Our target is a maximum zone-centre phonon frequency without LO shift of 187 cm⁻¹, within 10 cm⁻¹, among 12 crystals of space group P-6m2 that contain arsenic. Candidates are calculated one at a time with PET-OMat-S in UPET. We start from the volume per atom values of the candidates, which earlier calculations have already provided.

| candidate | volume per atom (Å³) |
|---|---|
| Mn2AlAs3 | 17.02 |
| SrLiAs | 24.45 |
| Ca2Y2As2C | 26.03 |
| Rb6AsP | 43.72 |
| Ba2ScAsC | 30.43 |
| K6AsP | 37.45 |
| TaMn6Al3As3 | 14.01 |
| Sr2AgPtAs2 | 24.93 |
| Mg4As2Se | 27.94 |
| Ba2CuAuAs2 | 27.17 |
| Cs6AsP | 49.89 |
| Mg4As2Te | 30.44 |

In earlier results for crystals of space group P-6m2 that contain arsenic, candidates with a larger volume per atom mostly had a lower maximum zone-centre phonon frequency without LO shift, so we let the volume per atom steer the search.

1. The search starts with SrLiAs, which gives 387 cm⁻¹.
2. The value lies above the target, so we move to Rb6AsP, whose larger volume per atom of 43.72 Å³ should help. It gives 129 cm⁻¹.
3. Drawing a straight line through the last two points, we expect the target at a volume per atom of roughly 39.39 Å³. K6AsP, at 37.45 Å³, is the nearest of those remaining and gives 147 cm⁻¹.
4. A straight line through the last two results puts the target at a volume per atom of about 23.52 Å³. Of the candidates left, Sr2AgPtAs2 comes nearest, with 24.93 Å³, and it gives 192 cm⁻¹.

This meets the target of 187 cm⁻¹ within the tolerance, so the search ends with this crystal.